Calculations with PET-OMAD-S in UPET 0.3.1 are used to find the strain along [1-100] under uniaxial stress at which Cd8SeS7 (P3m1) has a volume per atom of 25.24 Å³, to within 0.01 Å³. Calculations are available for 0, +1.5, +3 and +4.5 % only.

The first calculation, at +4.5 %, results in 25.43 Å³.
The result is too high, and stretching a crystal usually gives it more volume. The next setting is therefore +1.5 %, for which 25.24 Å³ is obtained.
This is within the tolerance, and the search is ended.